**NiO2 (Fd-3m): the biaxial strain in the (001) plane required for a prescribed mean nearest-neighbour distance**

We sought the biaxial strain in the (001) plane at which the mean nearest-neighbour distance of NiO2 (Fd-3m) reaches 1.865 Å, within 0.001 Å, using MACE-MPA-0 calculations in MACE 0.3.16. Runs can be carried out only at -3, -2, -1 and 0 %, with no intermediate settings.

The search starts at 0 % with a result of 1.882 Å.

With the current value too high, the choice of the next setting follows from the fact that stretching a crystal usually moves its atoms apart. Accordingly, -1 % is calculated next and yields 1.875 Å.

From a straight line through the last two points, the target should lie at roughly -2.4 %. The run at -2 %, the nearest setting available, yields 1.869 Å.

A straight line through the last two runs reaches the target at about -2.7 %. The nearest available setting is -3 %, which gives 1.865 Å.

The result lies close enough to 1.865 Å to fall within the tolerance, and no further runs are needed.